## Dependence of the volume per atom of TaWMo2P4 (Amm2) on biaxial strain in the (001) plane

This section finds the biaxial strain in the (001) plane giving TaWMo2P4 (Amm2) a volume per atom of 15.13 Å³, within 0.03 Å³, using r2SCAN calculations in VASP. The permitted settings are -1, 0, +1 and +2 %. No other values can be requested.

A first calculation at 0 % gives 14.78 Å³.

Value so far: too low. Physically, stretching a crystal usually gives it more volume. The search therefore moves to +2 %, with the result 15.14 Å³.

This is within the tolerance, and the search ends.

Interpolating between the calculated points gives about +1.94 % for exactly 15.13 Å³.